The question here is which biaxial strain in the (001) plane brings the minimum direct gap of LuBi2ClO4 (P4/mmm) to 1.85 eV within 0.01 eV, and we address it with PBE in VASP. Runs were possible at -1.5, -1, -0.5 and 0 % and at no other settings, which limits the question to these points.

At -0.5 %, the initial run gives 1.77 eV. This is too low, and a single run does not show which way to go, so a second run is made at 0 %. It gives 1.69 eV. A straight line through the last two runs reaches the target at about -1.00 %. The nearest available setting is -1 %, which gives 1.84 eV. This lies within the tolerance, so the search ends here.